We want to find the strain along [110] under uniaxial stress at which MgO (rock salt) has a density of 3.58 g/cm³, within 0.01 g/cm³. The runs are done with PET-MAD-S 1.6 in UPET. Keep in mind that calculations are available only at 0, +1.2, +2.4 and +3.6 %, so the answer has to be one of these settings.

A first run at +2.4 % gives 3.55 g/cm³.

So far the result is too low. Recall that stretching a crystal usually lowers its density. Following that, we try +1.2 % next and obtain 3.58 g/cm³.

This is within the tolerance, so the search stops here.